**Finding the biaxial strain in the (0001) plane at which ScGaIn2O6 (R3) reached the mean nearest-neighbour distance we wanted**

The question was at which biaxial strain in the (0001) plane the mean nearest-neighbour distance of ScGaIn2O6 (R3) would reach 2.054 Å, within 0.002 Å, and we answered it with SevenNet-l3i5 calculations in SevenNet 0.13.0. Only the settings -3.6, -2.4, -1.2 and 0 % are admissible for the calculations.

At -1.2 %, the starting point, the calculation gave 2.042 Å. At this point the value was too low. We knew that stretching a crystal usually moves its atoms apart, so we moved to 0 %, which gave 2.055 Å. That landed within the tolerance, which ended the search.